This memo sets out a search among 13 crystals that contain platinum for a formation energy of -1.5463 eV/atom within 0.0200 eV/atom, calculating one candidate at a time with PBE+D3(BJ) in GPAW. The mean atomic mass of each candidate is already known and is listed below.

| candidate | structure | mean atomic mass (u) |
|---|---|---|
| PtReMo2S8 | P3m1 | 69.14 |
| VPtSe4 | P-3m1 | 93.65 |
| Pt2Se3S | P-1 | 109.86 |
| PtSn2SeS5 | Cm | 74.64 |
| HfPtTe2Se2 | Pm | 131.12 |
| Pt3Te3Se2S | P3m1 | 128.67 |
| NbPt3Se4S4 | P3m1 | 93.52 |
| HfPt2SnS8 | C2/m | 78.65 |
| VPtSe3S | Pm | 85.83 |
| VPt3Se8 | P-3m1 | 105.66 |
| CdPtF6 | R-3m | 52.68 |
| Pt2TeSe2S | Pm | 117.96 |
| Ti2Pt2Se7S | P3m1 | 89.23 |

The selection draws on earlier results for crystals that contain platinum, in which a higher mean atomic mass has mostly been accompanied by a higher formation energy.

We began with Pt3Te3Se2S, which gives -0.3593 eV/atom.

The value exceeds the target. We therefore moved to CdPtF6, whose mean atomic mass is lower at 52.68 u, and obtained -1.5490 eV/atom.

That identifies the crystal sought. The search is complete after two runs.